# Exercise: the thickness of a film with (110) faces that gives ZnO (zinc blende) a chosen band gap

Find the thickness of a film with (110) faces at which ZnO (zinc blende) has a band gap of 3.696 eV, within 0.020 eV. The runs use PBE0@PBE in GPAW 26.7.0. The geometries come from an earlier relaxation with another method, PBE. Runs are possible only at 4.9, 6.5, 8.2 and 9.8 Å.

Run 1, at 8.2 Å, gives 3.558 eV. One run below the target fixes no direction, so a second is made at 9.8 Å, giving 3.434 eV. The last step led away from the target. At 6.5 Å, the other side, the result is 3.701 eV. Close enough to 3.696 eV, within the tolerance. Done.